At which share of Pt replaced by Au the volume per atom of Pt (fcc) reaches 15.8 Å³, within 0.1 Å³, is determined below by a series of SevenNet-0 calculations in SevenNet 0.13.0. The available runs are restricted to the settings 0, 25, 50 and 75 %.

A first calculation at 50 % gives 16.8 Å³.

This is above the target, and a single run does not show in which direction to move. A second run is therefore made at 0 %. It gives 15.8 Å³.

With this result the target of 15.8 Å³ is met within the tolerance, and the search ends.